Which of 12 crystals of three elements has a Debye temperature of 238.4 K, within 20.0 K? I calculate the Debye temperature with PET-OMAD-S+D3(BJ) in UPET, one candidate at a time.

For each candidate, the mean nearest-neighbour distance is known from earlier calculations and is given here.

| candidate | structure | mean nearest-neighbour distance (Å) |
|---|---|---|
| YSc2N3 | I4/mmm | 2.197 |
| AlGeP | P3m1 | 2.352 |
| Zn3Te2Se | P3m1 | 2.514 |
| Si5GeC4 | I-4 | 1.936 |
| GaInN2 | R-3m | 2.173 |
| Si5PbN8 | Pm | 1.760 |
| LiTaO3 | P4/mbm | 2.038 |
| LuInN2 | I4_1/amd | 2.278 |
| Sc5AlN6 | C2/m | 2.163 |
| Ga5As3P2 | Imm2 | 2.360 |
| ZnCd2Te3 | Imm2 | 2.660 |
| Ga4InSb5 | I-4m2 | 2.635 |

Earlier results for crystals of three elements show that those with a larger mean nearest-neighbour distance mostly have a lower Debye temperature. I use this to guide my choice.

The first candidate is Si5GeC4. Its Debye temperature comes out as 768.5 K.

That is too high, so I turn to a crystal with a larger mean nearest-neighbour distance: Zn3Te2Se, whose mean nearest-neighbour distance is 2.514 Å. It gives 234.2 K.

With this crystal I have found the one with 238.4 K, after two runs in all.